The aim is to find the strain along [110] under uniaxial stress at which the density of ScN (rock salt) reaches 4.44 g/cm³, within 0.01 g/cm³. Calculations with PBEsol in GPAW 26.7.0 answer this. Calculations could be carried out at -3.6, -2.4, -1.2 and 0 % and at no other settings.

Run one is at 0 %, with a result of 4.40 g/cm³.
The result so far is too low. It is known that stretching a crystal usually lowers its density. The next run therefore uses -1.2 %. It gives 4.43 g/cm³.
The search stops here. The setting -1.2 % yields 4.43 g/cm³, meeting the target after two runs.